The aim here is to find the strain along [001] under uniaxial stress at which the band gap of Ru2Si3 (P-4c2) reaches 0.783 eV, within 0.010 eV. This is done with calculations using HSE06@PBE in GPAW. The crystal structures used here had been relaxed beforehand with a different method, PBEsol. No settings other than -4.5, -3, -1.5 and 0 % can be used in the calculations.

The search starts at -4.5 %, where the result is 0.607 eV. Since the first result was too low and it came from the setting at the very end of the range, the search had to move in the only direction left. This led to -1.5 %, which gave 0.777 eV. With this value inside the tolerance, the search is finished.